At which biaxial strain in the (0001) plane does the volume per atom of SiO2 (P3_121) reach 13.703 Å³, within 0.050 Å³? We answer this with calculations using PBE in VASP. The runs are limited to -2, -1, 0, +1 and +2 %.

At 0 %, the first run gives 13.431 Å³. The last result was too low. The next step follows from the fact that stretching a crystal usually gives it more volume. We therefore try +1 %. The run gives 13.671 Å³. The result agrees with 13.703 Å³ within the tolerance. The search ends after two runs.